Finding the biaxial strain in the (001) plane at which BiO2 (C2/c) reaches a target band gap

At which biaxial strain in the (001) plane does the band gap of BiO2 (C2/c) reach 0.941 eV, within 0.010 eV? Calculations with PBEsol in VASP 6.6.1 answer this. Calculations can be done at 0, +1, +2 and +3 % and at no other setting.

At 0 %, the first run gives 1.117 eV.

A value that is too high at the outermost setting leaves a single direction open. The search therefore continues with +1 % and obtains 1.043 eV.

A straight line through the last two runs reaches the target at about +2.4 %. The nearest setting available is +2 %, which gives 0.970 eV.

Moving in the same direction, since the last step did not go far enough, the next run at +3 % yields 0.908 eV.

Since +2 % and +3 % are neighbours and their results bracket 0.941 eV without either falling within the tolerance, the search stops here. Of the two, +2 % is closer, at 0.970 eV, and a straight line between them meets the target at about +2.5 %.